This page records a search for the pressure that brings the minimum direct gap of ZrHfO4 (R-3m) to 3.67 eV (tolerance 0.01 eV), using PBEsol in GPAW. Runs are possible at 0, 2, 4, 6 and 8 GPa and at no other settings.

At 0 GPa the result is 3.62 eV. Since the starting setting was already an extreme one and the result was too low, I could only move in one direction. The next run, with 2 GPa, gives 3.64 eV. Not far enough yet, so the next run is further along at 6 GPa, which gives 3.69 eV. By a straight line through the two latest results the target lies at about 4.4 GPa. At 4 GPa, the closest available, I get 3.67 eV. This meets the target of 3.67 eV within the tolerance, and I stopped after four runs.